The formation energy as a selection criterion for crystals that contain silver

Out of 9 crystals that contain silver we seek one whose formation energy is 0.236 eV/atom to within 0.040 eV/atom, computing the formation energy for one candidate at a time with r2SCAN in GPAW. The following values of volume per atom come from earlier calculations on the candidates.

```
candidate   structure  volume per atom (Å³)
Ta2Cu3Ag         P3m1                15.117
AlGaAg2S4         I-4                21.487
LiScAg2Cl6      Fm-3m                22.953
CuAg3Au8         C222                19.795
CoAgSn2         P-3m1                19.627
CdAg        CsCl type                18.679
Al2CuAgTe4       Ama2                29.231
CuAgAu4Sn6       P3m1                22.296
AgAu2Sn3        P-6m2                23.043
```

In earlier results for crystals that contain silver, those with a larger volume per atom mostly had a lower formation energy. This trend is used to decide which candidate to try next. We start with CuAg3Au8. Its formation energy comes out as 0.112 eV/atom. Because the last result falls short of the target, CoAgSn2 is taken next for its smaller volume per atom of 19.627 Å³. Its result is 0.112 eV/atom. The value is too low, so the search turns to a smaller volume per atom: CdAg, at 18.679 Å³, gives −0.067 eV/atom. The result for CdAg moved away from the target, against the rule of thumb, so the volume per atom is not all that counts. The search continues. Since the value is too low, the next crystal should have a smaller volume per atom. The choice is Ta2Cu3Ag, at 15.117 Å³, and it yields 0.263 eV/atom. With this the search is complete. This crystal meets the target of 0.236 eV/atom within the tolerance.